### Finding the biaxial strain in the (001) plane at which ZrHfO4 (Pc) reaches a target volume per atom

For ZrHfO4 (Pc), we look for the biaxial strain in the (001) plane that brings the volume per atom to 11.30 Å³, allowing a deviation of 0.04 Å³, and we do so by running PET-OMat-S+D3(BJ) calculations in UPET 0.3.1. In answering this, we are restricted to the settings at which a run can be made, namely -3, -1.5, 0, +1.5 and +3 %.

The first run, at +3 %, gives 12.01 Å³. To correct a value that is too high, we use the fact that stretching a crystal usually gives it more volume. It points to +1.5 % as the next setting, for which we find 11.80 Å³. A linear estimate from the last two runs places the target near -2.1 %. The nearest setting we can use is -1.5 %, and there the calculation gives 11.48 Å³. By a linear estimate from the last two runs, the target should lie at about -3.2 %. The run at -3 %, the nearest setting available, gives 11.29 Å³. That falls within the tolerance, so no further runs are needed, and the search is complete after four runs.